This search looks for the pressure that brings the mean nearest-neighbour distance of AlGaIn2O6 (P-6m2) to 1.950 Å, with a tolerance of 0.001 Å, using WC calculations run in SIESTA. Only the settings 0, 3, 6 and 9 GPa were available for the runs.

We begin at 0 GPa, which yields 1.970 Å.
With the value too high, the choice of the next setting follows from the fact that pressure usually brings the atoms closer together. Accordingly, 6 GPa is tried next, and it yields 1.950 Å.
The search is therefore complete after two runs.